# Finding a crystal with a chosen mean nearest-neighbour distance among crystals of space group C2/m that contain oxygen

Target: mean nearest-neighbour distance of 1.985 Å ± 0.008 Å among 9 crystals of space group C2/m that contain oxygen. Candidates are calculated one by one with SevenNet-l3i5 in SevenNet 0.13.0.

The table lists the mean atomic mass, known beforehand, for each candidate.

```
candidate,mean atomic mass (u)
AlRuBi2O6,64
Mg2SiGeO6,25
GaBiO3,65
MgSnO3,38
Li5NbO5,19
Pb2TeO5,78
La2YAu3O6,88
In2O3,56
KCu7O4,46
```

Among crystals of space group C2/m that contain oxygen, a higher mean atomic mass has mostly gone with a larger mean nearest-neighbour distance in earlier results. The search uses this to pick candidates. First candidate: Pb2TeO5, mean nearest-neighbour distance 2.042 Å. To bring the value down, AlRuBi2O6 is chosen for its lower mean atomic mass (64 u). Result: 1.983 Å. This crystal is the one that was looked for, and the search ends.